At which pressure does AlGa2InO6 (Cm) attain a lattice parameter a of 12.281 Å, to within 0.050 Å? This was determined from MACE-MPA-0+D3(BJ) calculations performed with MACE. Calculations are available only at the following settings: 0, 3, 6, 9 and 12 GPa.

The first setting, 12 GPa, gives a value of 10.839 Å. Because pressure usually shortens the lattice parameters, a value that is too low indicates on which side the target lies. The next run was therefore made at 9 GPa and yielded 10.874 Å. The value approached the target but did not reach it. A run further along, at 6 GPa, gives 10.936 Å. The previous change moved the value toward the target without reaching it. Proceeding further, to 3 GPa, yields 12.303 Å. With the target of 12.281 Å reproduced within the tolerance, the search is complete. The exact target of 12.281 Å corresponds, by interpolation between the runs, to about 3.05 GPa.